For a set of 13 crystals of space group P2/m, the task is to find one with an effective hole mass of 1.33 mₑ, within 0.03 mₑ. Candidates are calculated one by one with PBE+D3(BJ) in VASP 6.6.1.

The minimum direct gap of each candidate is known from earlier calculations and is listed in the table below.

```
candidate,minimum direct gap (eV)
MgZnI4,2.380
Mo2SeS3,1.289
BiSbTeSe2,0.321
ZrPtS4,0.829
GaAgH4O4,1.041
SnPb3I8,1.996
ScAgI4,0.819
WMoTeSe3,0.997
Hf3PtS8,1.089
Al2PBrCl2,1.934
W2SeS3,1.330
NbGaO4,2.668
MgPb3I8,2.545
```

Earlier results for crystals of space group P2/m show that those with a larger minimum direct gap mostly have a larger effective hole mass. This was used to guide the choice of the next candidate.

1. We start with Mo2SeS3, which gives an effective hole mass of 0.78 mₑ.
2. The value lies below the target. The next candidate, SnPb3I8, has a larger minimum direct gap of 1.996 eV and gives 1.04 mₑ.
3. The result is below the target, so we choose a crystal with a larger minimum direct gap, namely MgZnI4 (2.380 eV). It gives 0.66 mₑ.
4. MgZnI4 moves the result away from the target instead of closer, so other factors besides the minimum direct gap matter. The search goes on. Since the value is too low, the next candidate is NbGaO4, with a larger minimum direct gap of 2.668 eV. Its result is 1.32 mₑ.

This crystal is therefore the one the search was looking for.